Tuning the minimum direct gap of W2TeSe3 (P3m1) by pressure

For W2TeSe3 (P3m1), we want the pressure at which its minimum direct gap equals 1.16 eV within 0.01 eV. Runs with LDA in SIESTA 5.4.2 settle this. Before these calculations, the structures were relaxed with a different method, rev-vdW-DF2. The settings available for the runs were 0, 2, 4 and 8 GPa, and no others.

The search begins at 0 GPa, with a result of 1.09 eV.

Our first run used the outermost setting there is, and the value it gave is too low. That leaves just one side to explore, so we move on to 4 GPa, which yields 1.23 eV.

A straight line through the last two runs reaches the target at about 2.0 GPa. The nearest available setting is 2 GPa, which gives 1.16 eV.

With this result inside the tolerance, we can stop the search.